The aim is to find the biaxial strain in the (0001) plane at which Hg3SO6 (P3_121) has a band gap of 1.813 eV to within 0.020 eV, using HSE06@PBE in GPAW. Before the calculations, the structures were relaxed using r2SCAN+D3(BJ). Only -1.2, 0, +1.2 and +2.4 % can be used as settings for the runs.

The run at −1.2 % comes out at 2.160 eV. Starting from an extreme setting gave a value above the target. That leaves only the settings on one side, and +1.2 % comes next, at 1.920 eV. Linearly, the target should lie near +2.3 %. The closest setting available is +2.4 %, and it gives 1.814 eV. That meets the tolerance, and the search finishes after three runs.